Among 9 crystals that contain beryllium, the one with an effective hole mass of 0.205 mₑ, within 0.020 mₑ, was sought by calculating one candidate after another with mBJ in VASP. The crystal structures used here had been relaxed beforehand with r2SCAN. Known from earlier work, the band gap of each candidate appears in the table below.

```
candidate           band gap (eV)
Be4CdS5 (R3m)                2.67
BeCdGe2As4 (I-4)             0.94
Zn2BeS3 (R3m)                4.29
BeGeAs2 (I-42d)              1.25
BeCdSeS (Pmm2)               2.66
BeAl2SiAs4 (I-42m)           1.87
Zn2BeSeS2 (I-4m2)            3.75
ZnBeS2 (I-42d)               4.38
Zn3BeSeS3 (R3m)              3.73
```

Earlier results for crystals that contain beryllium show that those with a larger band gap mostly have a larger effective hole mass, and this guided the choice of candidates.

The first calculation, for Be4CdS5, gives an effective hole mass of 0.841 mₑ. The value is too high, which points to a crystal with a smaller band gap, and BeGeAs2, whose band gap is 1.25 eV, yields 0.232 mₑ. A straight line through the last two results puts the target at a band gap of about 1.19 eV. Of the candidates left, BeCdGe2As4 comes nearest, at 0.94 eV, and it gives 0.194 mₑ. This is the crystal that was sought, and the search ends here.